**Which of the crystals of space group P2_1 has the required density of states near the Fermi level**

The task is to find which of 8 crystals of space group P2_1 has a density of states near the Fermi level of 0.44 states/eV per atom, within 0.01 states/eV per atom. The density of states near the Fermi level is computed with PBE in GPAW, one candidate at a time. Structural relaxation was done separately, with PBEsol, ahead of the calculations reported here.

The mean atomic mass is already known for every candidate and is listed below.

```
candidate  mean atomic mass (u)
Ni2SiGe                   54.53
GaFe2P                    53.10
CoNiSiGe                  54.59
PdPtGe2                  111.69
Al2CuPt                   78.15
CoPdGe2                   77.65
CoNiSi2                   43.45
CoRuSi2                   54.04
```

For crystals of space group P2_1, previous results indicate that the density of states near the Fermi level mostly falls as the mean atomic mass rises: a higher mean atomic mass tends to mean a lower density of states near the Fermi level. The choice of candidate follows this trend.

The first candidate is Al2CuPt, and its density of states near the Fermi level comes out at 0.26 states/eV per atom. The result falls short, so we pick CoNiSiGe, with a lower mean atomic mass of 54.59 u. Its result is 0.44 states/eV per atom. That result is within the tolerance, so this crystal is the one sought.